Out of 12 crystals that contain molybdenum, we wanted the one whose formation energy is -0.9958 eV/atom, give or take 0.0400 eV/atom. Each candidate was calculated in turn with PBE+D3(BJ), using GPAW. The mean atomic mass of every candidate was known beforehand. Here it is:

```
candidate   structure  mean atomic mass (u)
W3MoS8             Cm                    75
CrMoS3O3           Pm                    37
W3MoTe4Se4         Cm                   123
Mo4Te2SeS5         Pm                    73
MoSiN2F4         Amm2                    29
Ta3MoS8            Cm                    75
V2Mo2Se3S5       P3m1                    58
ReWMo2S8           Pm                    68
MoSnTe2Se2       P3m1                   105
TiMo3S8         P-6m2                    49
ReMo3Se3S5         Pm                    73
MoPBr           P-6m2                    69
```

The choice is guided by earlier results for crystals that contain molybdenum: in those, a higher mean atomic mass mostly came with a higher formation energy.

The search begins with MoPBr. Its formation energy is -0.0816 eV/atom.

The result is above the target. I therefore moved to a crystal with a lower mean atomic mass, namely CrMoS3O3 (37 u), which gives -0.9958 eV/atom.

That is close enough to -0.9958 eV/atom, so the search stops with this crystal.